**AlGa4In3Se8 (P3m1): the mean nearest-neighbour distance as a function of the strain along [1-100] under uniaxial stress**

For AlGa4In3Se8 (P3m1), the mean nearest-neighbour distance is to be brought to 2.5351 Å, within 0.0004 Å, by varying the strain along [1-100] under uniaxial stress. Calculations with MACE-MPA-0+D3(BJ) in MACE supply the values. Runs can be performed at -1, 0, +1 and +2 % and at no other settings.

A first calculation at -1 % yields 2.5269 Å. It is established that stretching a crystal usually moves its atoms apart. With the value so far too low, the search continues at 0 %. The result is 2.5319 Å. The last two runs, joined by a straight line, meet the target near +0.6 %. Of the available settings, +1 % is closest. It gives 2.5335 Å. A straight line through the last two runs reaches the target at about +2.0 %. The nearest available setting is +2 %, which gives 2.5352 Å. With the target at 2.5351 Å, the result falls within the tolerance. The search therefore stops.